Goal for Li4PH (I4_1/a): find the thickness of a film with (001) faces at which its minimum direct gap reaches 2.058 eV, within 0.007 eV. We calculate this with r2SCAN in GPAW. The available settings are limited to 6, 9, 12.1 and 15.1 Å, and the answer must be sought among these.

First run at 9 Å: 2.039 eV. That falls short, but one run isn't enough to pick a direction. At 6 Å we get 2.057 eV. Close enough to 2.058 eV, so we're done.